We look for the strain along [010] under uniaxial stress that gives Mo4TeSe6S (Pm) a minimum direct gap of 1.07 eV, to within 0.01 eV. Each run is an LDA calculation in GPAW. Before these calculations, the crystal structures had been relaxed with another method, PBE+D3(BJ). Only a limited set of settings is available. It consists of 0, +1.5, +3 and +4.5 %.

The search begins at 0 %, with a result of 0.98 eV. At the end of the range, the first run gave a value that is too low. That leaves settings on one side only. Next is +1.5 %, which gives 1.02 eV. By a straight line through the last two points, the target lies at about +3.4 %. The run at +3 %, the nearest setting, gives 1.05 eV. The linear estimate from the last two runs is +4.0 %. Nearest to that is +4.5 %, which gives 1.07 eV. It meets the tolerance. In total the search took four runs.